We seek the pressure at which the minimum direct gap of NaHO (Cmcm) reaches 3.84 eV within 0.05 eV, using calculations with PBE in VASP. Calculations are available only at 0, 1.5, 3 and 6 GPa.

A first run at 0 GPa gives 2.85 eV. The value from the first run, made at an extreme setting, is below the target. The search therefore moves to the settings on one side, starting with 1.5 GPa, which gives 3.07 eV. From a straight line through the last two results, the target lies at about 6.8 GPa. We run at 6 GPa, the nearest setting available, and obtain 3.83 eV. This is within tolerance of the target, and the search ends.

The following table collects all runs from the preceding description, in the order in which they were made.

| pressure (GPa) | minimum direct gap (eV) |
|---|---|
| 0 | 2.85 |
| 1.5 | 3.07 |
| 6 | 3.83 |